Finding the biaxial strain in the (001) plane at which ZnSe (zinc blende) has the desired minimum direct gap

Runs with rev-vdW-DF2 in Quantum ESPRESSO were used to locate the biaxial strain in the (001) plane at which the minimum direct gap of ZnSe (zinc blende) equals 0.90 eV to within 0.01 eV. These runs start from structures that had already been relaxed with PBEsol. Runs are restricted to the following settings: 0, +1.2, +2.4 and +3.6 %.

The first run is at +2.4 % and gives 0.99 eV. That is too high, and one run does not show which way to go, so the second run is at +1.2 %. It gives 1.08 eV. Drawing a straight line through the last two results gives roughly +3.6 %. The next run is at +3.6 %, the nearest available setting, and gives 0.90 eV. With this result inside the tolerance, the search is complete after three runs.